Calculations with SevenNet-0 in SevenNet seek the biaxial strain in the (0001) plane at which the volume per atom of Ga5Sb2As3 (R3m) equals 25.94 Å³, within 0.03 Å³. Runs can be made at -1, -0.5, 0, +0.5 and +1 % only.

A first calculation at 0 % yields 26.09 Å³.

The last result was too high. In general, stretching a crystal usually gives it more volume. This led to -0.5 % as the next setting, with a result of 25.93 Å³.

The result lies within the tolerance. No further runs were needed.